Goal: find the biaxial strain in the (0001) plane at which TaNbAg2O6 (R3) has a minimum direct gap of 2.18 eV (±0.03 eV). All runs used r2SCAN in VASP 6.6.1. The crystal structures used here were relaxed with PBEsol first. Runs are only available at -2, -1, 0, +1 and +2 %.

First run at +2 %, result 2.27 eV. The value from the first run, at the edge of the available settings, is too high. That leaves one direction only, and 0 % gives 2.05 eV. A straight line through the last two runs reaches the target at about +1.2 %. The nearest available setting is +1 %, which gives 2.17 eV. That is within the tolerance, so the search stops here.